A target density among crystals of space group P4/nmm that contain oxygen

We look for a density of 4.239 g/cm³, within 0.200 g/cm³, among 15 crystals of space group P4/nmm that contain oxygen. One crystal is calculated at a time. The method is r2SCAN, and the program is VASP. The mean atomic mass is already known for each candidate. It is listed below.

| candidate | mean atomic mass (u) |
|---|---|
| KLaGeO4 | 45 |
| BaNaHfBiO6 | 64 |
| ZrSeO | 62 |
| MoO3 | 36 |
| LaMnPO | 60 |
| WMoO6 | 47 |
| Na2InH4O4F | 21 |
| WPO5 | 42 |
| Na2BH4ClO4 | 13 |
| SrCaO2 | 40 |
| CrWO6 | 41 |
| La4BiSbO4 | 95 |
| ZnCuO2 | 40 |
| LaFeAsO | 71 |
| KSrZrNbO6 | 41 |

Earlier results for crystals of space group P4/nmm that contain oxygen show a trend. Those with a higher mean atomic mass mostly have a higher density. This trend guides the choice of candidates.

First, CrWO6 is calculated. It gives 4.912 g/cm³. The last result is too high. A lower mean atomic mass should help, so MoO3 (36 u) is calculated. It gives 4.218 g/cm³. This crystal meets the target. No further candidates were checked.